## Identification of a crystal with a given formation energy among crystals of four elements

This section searches 16 crystals of four elements for a formation energy of -2.26 eV/atom within 0.09 eV/atom, calculating one candidate at a time with PBE in VASP.

The candidates are listed below with their mean atomic mass, which is known beforehand.

```
candidate              mean atomic mass (u)
Cd3CoNi3Ag (P4mm)                      85.0
Ba2Ti3PbO9 (P4/mmm)                    51.3
Hg4Te2SeS (P2/m)                      146.1
Zr3Hf2VN6 (P3m1)                       63.8
LaNbSn2O6 (P4/mmm)                     56.5
AgPtSnSb (Pmn2_1)                     135.9
NdFeCuSi3 (P-6m2)                      58.0
CdSnBiP (R3m)                         117.8
TaIr2RuO8 (Cmm2)                       66.2
TiNbTe2Se2 (Pm)                        92.3
Hf2FeCuO6 (R3)                         57.2
Rb2KCoPb4 (Pmmn)                      137.2
LaMg2NiCu8 (P6_3/mmc)                  62.9
Sc2FeBiO6 (R3)                         45.1
Ta3NbCr2C6 (P3)                        67.7
GeBi2Te2S2 (R-3m)                     115.7
```

For crystals of four elements, previous calculations indicate that the formation energy is mostly higher where the mean atomic mass is higher. The candidates are selected on this basis. The first candidate is AgPtSnSb, whose formation energy comes out as -0.16 eV/atom. Since the value is too high, the search moves to a lower mean atomic mass and takes TaIr2RuO8 (66.2 u), which yields -1.37 eV/atom. This is too high, so a crystal with a lower mean atomic mass is taken next: Sc2FeBiO6, with a mean atomic mass of 45.1 u. It gives -2.30 eV/atom. Since this crystal matches the target of -2.26 eV/atom, the search concludes with it.